## Target entropy at 298 K for BaSe (rock salt): search over pressure

Calculations with PBEsol in Quantum ESPRESSO are used to determine the pressure at which the entropy at 298 K of BaSe (rock salt) equals 45.6 J/(K·mol of atoms), within 0.2 J/(K·mol of atoms). Runs can be performed at 0, 1.5, 3 and 6 GPa, and at no other setting.

Starting at 3 GPa, the calculation returns 43.5 J/(K·mol of atoms). Being too low, and with the direction not yet known from one run, the result calls for a second run at 6 GPa. This gives 42.0 J/(K·mol of atoms).

Linear estimation from the last two runs places the target near -1.2 GPa. The closest available setting, 0 GPa, gives 45.6 J/(K·mol of atoms). This is within the tolerance, and the search was stopped after three runs.